Target elastic constant C12 among crystals that contain oxygen

Sought is a crystal among 12 crystals that contain oxygen whose elastic constant C12 is 169 GPa (within 4 GPa). Candidates are calculated one after the other with PBEsol, using GPAW 26.7.0.

For reference, volume per atom is listed below for all candidates, taken from calculations made earlier.

```
candidate                  volume per atom (Å³)
GeCO4 (F-43m)                            15.217
SiSn3O8 (R-3)                            10.078
TiCO4 (F-43m)                            16.302
CdSnO3 (R3c)                             12.361
Zn3CdO4 (P3m1)                           12.751
SbO2 (fluorite)                          11.969
CdCuO2 (P4/mmm)                          11.230
CsSbO3 (cubic perovskite)                14.067
SrTiO3 (cubic perovskite)                11.863
ScAlO3 (R3c)                              9.805
ReO3 (ReO3 type)                         13.119
MgAl4PbO8 (F-43m)                        10.788
```

For crystals that contain oxygen, earlier results indicate that the elastic constant C12 is mostly lower when the volume per atom is larger. This trend was applied when selecting candidates. For CdCuO2, the first candidate, an elastic constant C12 of 132 GPa is calculated. The result is below the target. ScAlO3, whose volume per atom is smaller (9.805 Å³), is calculated next, and 178 GPa is obtained. Fitting a straight line to the last two results gives a volume per atom of about 10.084 Å³. So SiSn3O8 is next, at 10.078 Å³. Its result is 176 GPa. With the result above the target, MgAl4PbO8 is calculated next, as its volume per atom of 10.788 Å³ is larger. This yields 144 GPa. Search outcome: no match. According to the guiding rule and the values computed so far, the wanted crystal should have a volume per atom in the range 10.078 Å³ to 10.788 Å³. No candidate left untested falls within this range. The closest value, 176 GPa, was given by SiSn3O8.